For Ba2TiVS6 (P-3m1), an in-plane stress of -1.01 GPa is wanted, with a tolerance of 0.20 GPa. The biaxial strain in the (0001) plane is changed from run to run, and the in-plane stress is calculated each time with PBE in VASP. The choice of settings is limited, since a run can be set up only at -2, -1, +1 and +2 %.

The first run is made at +2 %, and a value of 1.86 GPa is obtained.

So far the result is too high. It is known that more stretching needs more tensile stress. Accordingly, +1 % is tried next, and 0.98 GPa is obtained.

If a straight line is drawn through the last two results, the target is reached at about -1.3 %. The run is made at the nearest available setting, -1 %, and gives -1.10 GPa.

The difference from the target, -1.01 GPa, is now within the tolerance, so the search can be ended.

In the following table, the runs are shown in the sequence in which they were made.

```json
[
  {"strain (%)": 2, "in-plane stress (GPa)": 1.86},
  {"strain (%)": 1, "in-plane stress (GPa)": 0.98},
  {"strain (%)": -1, "in-plane stress (GPa)": -1.10}
]
```